Calculations with PBEsol in VASP are used to find at which biaxial strain in the (001) plane the volume per atom of Sc2Se3 (Pnma) equals 20.7 Å³, within 0.1 Å³. Calculations are available only at 0, +1.5, +3 and +4.5 %.

Starting at 0 %, the result is 20.4 Å³. The value found up to this point is too low. Stretching a crystal usually gives it more volume, so the search moves to +3 %, where the result is 21.1 Å³. A linear estimate from the two latest runs gives about +1.3 %. Running at +1.5 %, the closest available setting, yields 20.7 Å³. This meets the target of 20.7 Å³ within the tolerance, which ends the search.